Calculations with the unnamed plane-wave code at the r2SCAN+D3(BJ) level were used to find the biaxial strain in the (001) plane for which the maximum zone-centre phonon frequency without LO shift of MgF2 (rutile) lies within 3.00 cm⁻¹ of 557.63 cm⁻¹. Only a fixed set of settings could be run, namely -3.6, -2.4, -1.2 and 0 %.

A first run at 0 % resulted in 525.30 cm⁻¹. At the extreme setting used first, the result came out too low. This left settings on one side only, and the following run, at -1.2 %, gave 541.47 cm⁻¹.

A linear estimate from the last two results puts the target near -2.4 %. I used the closest available setting, -2.4 %, which gave 558.75 cm⁻¹. The run at -2.4 % gave 558.75 cm⁻¹, which meets the target of 557.63 cm⁻¹.